Strain along [0001] under uniaxial stress as a control on the volume per atom of CaZn2P2 (P-3m1)

Using PBEsol+D3(BJ) in GPAW, we look for the strain along [0001] under uniaxial stress that brings the volume per atom of CaZn2P2 (P-3m1) to 17.566 Å³, allowing a tolerance of 0.020 Å³. It should be kept in mind that the calculations were restricted to -3, -2, -1 and 0 %.

At 0 %, the initial run returns 17.798 Å³. The current value is too high, and the physics offers a clear guide here: stretching a crystal usually gives it more volume. Following this, the search turns to -1 %, where the value is 17.688 Å³. A straight line through the last two runs reaches the target at about -2.1 %. The nearest available setting is -2 %, which gives 17.578 Å³. This meets the target of 17.566 Å³ within the tolerance, which concludes the search after three runs.

The following table summarizes each of the runs described above, in order of execution.

| strain (%) | volume per atom (Å³) |
|---|---|
| 0 | 17.798 |
| -1 | 17.688 |
| -2 | 17.578 |